Using GPAW 26.7.0 at the PBEsol level, I search 11 crystals of space group P-43m for an effective electron mass of 0.24 mₑ, with a tolerance of 0.02 mₑ, calculating one candidate at a time.

The table gives the minimum direct gap of every candidate, as obtained in earlier calculations.

| candidate | minimum direct gap (eV) |
|---|---|
| AlGa3Sb4 | 0.34 |
| BaLi3GaTe4 | 1.26 |
| Zn3CdSe4 | 0.99 |
| SrLi3GaTe4 | 0.81 |
| Zr4Co4Sb3As | 1.33 |
| Cd4TeS3 | 0.63 |
| CaLi3GaTe4 | 0.61 |
| Si3C5 | 1.26 |
| Cu4SeO | 1.13 |
| Zr3HfSe8 | 0.42 |
| AlB3As4 | 0.78 |

For crystals of space group P-43m, earlier results indicate that the effective electron mass is mostly larger where the minimum direct gap is larger. This guides my choice. I start with SrLi3GaTe4, whose effective electron mass comes out as 0.27 mₑ. With the result above the target, I move to AlB3As4, whose minimum direct gap of 0.78 eV is smaller. The calculation gives 0.24 mₑ. The value agrees with 0.24 mₑ within the tolerance, so this crystal is the answer to the search.